Calculations with SCAN in VASP are used to identify the biaxial strain in the (0001) plane that brings the band gap of In2AsP (R3m) to 0.439 eV, within 0.002 eV. The atomic positions and cell shapes were taken from earlier relaxations carried out with PBEsol. Results can be obtained at -2, -1, 0, +1 and +2 %, and at no other settings.

The first run, at 0 %, gives 0.408 eV. As the value is too low and the direction of change is not yet known, a second run at -2 % is performed, with a result of 0.440 eV. The result is therefore close enough to the target of 0.439 eV, and the search ends after two runs. An interpolation between the runs indicates that exactly 0.439 eV corresponds to about -1.94 %.